Task: find the share of Pb replaced by Bi at which GePb (zinc blende) has a density of states near the Fermi level of 0.150 states/eV per atom (tolerance 0.002 states/eV per atom). Method: r2SCAN, in GPAW. Runs can be made only at 0, 6.25, 12.5 and 25 %.

The first run is at 12.5 % and gives 0.184 states/eV per atom. The value is too high. One run does not give the direction, so a second run follows at 6.25 %: 0.156 states/eV per atom. Not yet at the target, though moving toward it. Run at 0 %: 0.150 states/eV per atom. That meets the target of 0.150 states/eV per atom within the tolerance, so no further run is needed.

All runs described above are listed below in the order in which they were made.

| share replaced (%) | DOS within 0.4 eV of the Fermi level (states/eV per atom) |
|---|---|
| 12.5 | 0.184 |
| 6.25 | 0.156 |
| 0 | 0.150 |